One at a time, candidates from 11 crystals of space group R3 are calculated with PBE+D3(BJ) in GPAW 26.7.0, until one shows a band gap of 0.49 eV within 0.08 eV.

Earlier calculations provide the volume per atom for all candidates, shown in the table.

| candidate | volume per atom (Å³) |
|---|---|
| ZrHfTiS6 | 20.47 |
| TiPbI6 | 38.31 |
| HfCdCl6 | 26.73 |
| TiPbCl6 | 27.20 |
| SnPbI6 | 40.83 |
| Hf3TeS5 | 23.33 |
| Sn3Se5S | 24.97 |
| TiPbBr6 | 31.71 |
| TaNbH2S6 | 16.06 |
| Pt3Se5S | 19.36 |
| TaVH2S6 | 15.13 |

The choice is guided by a trend seen in earlier results for crystals of space group R3: those with a larger volume per atom mostly show a larger band gap. The first candidate is TaNbH2S6, with a band gap of 0.00 eV. The value falls short of the target. Next is Pt3Se5S, which has a larger volume per atom (19.36 Å³), and it gives 0.00 eV. Since the value is too low, the search turns to a larger volume per atom, choosing Sn3Se5S (24.97 Å³). It gives 0.48 eV. With this result the target is met, and the search among the crystals is complete.